Which of 13 crystals that contain lead has a maximum zone-centre phonon frequency without LO shift of 164.8 cm⁻¹ within 20.0 cm⁻¹ is determined by rev-vdW-DF2 calculations in VASP 6.6.1, one candidate at a time. Earlier calculations provide the mean nearest-neighbour distances below for the candidates.

```
candidate	mean nearest-neighbour distance (Å)
NbPb2BiO6 (Pmm2)	2.0909
GePbC2 (P3m1)	2.0556
MgPbI4 (R-3m)	2.9785
Pb2Bi2Se5 (P-3m1)	2.9844
HgPbS2 (R3m)	2.6452
SnPbI4 (R-3m)	3.2263
SiPbSbAs (R3m)	2.5317
PbBr2 (Cmce)	3.0503
Pb2SeS (Amm2)	2.7789
Sc2Pb2Se5 (P-3m1)	2.8262
GePbC2 (P-6m2)	2.0385
SnPbBr6 (P312)	2.7069
PbSe (rock salt)	3.0847
```

Earlier results for crystals that contain lead show that those with a larger mean nearest-neighbour distance mostly have a lower maximum zone-centre phonon frequency without LO shift, which guides the choice. The first candidate is NbPb2BiO6, with a maximum zone-centre phonon frequency without LO shift of 800.9 cm⁻¹. The value is above the target. A candidate with a larger mean nearest-neighbour distance, PbSe at 3.0847 Å, gives 48.0 cm⁻¹. By a straight line through the two latest results, the target lies near a mean nearest-neighbour distance of 2.9305 Å. MgPbI4, at 2.9785 Å, is nearest and gives 279.1 cm⁻¹. A linear estimate from the last two results gives a mean nearest-neighbour distance of about 3.0310 Å. The closest remaining candidate, PbBr2 at 3.0503 Å, yields 144.0 cm⁻¹. The last two results, joined by a straight line, point to a mean nearest-neighbour distance of about 3.0392 Å. The nearest candidate left is Pb2Bi2Se5 (2.9844 Å), which gives 165.5 cm⁻¹. With the target of 164.8 cm⁻¹ met within tolerance, this crystal ends the search. In total, five runs were made.